## Biaxial strain in the (001) plane and the density of Ti8CN3 (C222)

In this example, runs with PBEsol in VASP 6.6.1 are made at different settings of biaxial strain in the (001) plane until the density of Ti8CN3 (C222) lies within 0.01 g/cm³ of 4.69 g/cm³. Calculations are available only at the following settings: 0, +1.2, +2.4 and +3.6 %.

We begin at 0 %, which yields 4.83 g/cm³.

The value so far is too high. Since stretching a crystal usually lowers its density, the next setting is +1.2 %, which gives 4.76 g/cm³.

A straight line through the last two points puts the target near +2.4 %. We run at +2.4 %, the nearest available setting, and obtain 4.69 g/cm³.

This meets the target: at +2.4 %, the value is 4.69 g/cm³. The search took three runs.